Screening crystals that contain barium by bulk modulus

Here the search runs over 10 crystals that contain barium. The aim is a bulk modulus of 88.54 GPa, within 4.00 GPa, and each candidate is calculated separately with MACE-MPA-0 in MACE.

Previous calculations provide the formation energy for all candidates. They are shown in the table that follows.

| candidate | structure | formation energy (eV/atom) |
|---|---|---|
| BaLaZn2Ge2 | P-6m2 | -0.603 |
| BaCd3Te4 | Pm-3m | -0.538 |
| BaSr3I4O2 | Cm | -2.316 |
| BaSrTiRuO6 | P4/nmm | -2.568 |
| Ba4BiPO | I4mm | -1.459 |
| BaSnO3 | cubic perovskite | -2.329 |
| Ba3ZrHfO7 | I4mm | -3.333 |
| BaCaSn2O6 | Fm-3m | -2.269 |
| BaCoPtAs2 | I-4m2 | -0.623 |
| BaYAg2O5 | P4/mmm | -1.651 |

The choice is guided by what earlier results show for crystals that contain barium: a higher formation energy usually comes with a lower bulk modulus.

The search starts with BaSrTiRuO6. Its bulk modulus is 164.24 GPa. Too high. Following the rule of thumb, we choose Ba4BiPO, whose formation energy of -1.459 eV/atom is higher, and find 33.67 GPa. Joining the last two results by a straight line, we expect the target at a formation energy of about -1.925 eV/atom. Among those left, BaYAg2O5 (-1.651 eV/atom) is nearest and gives 86.06 GPa. This crystal is therefore the one we were looking for.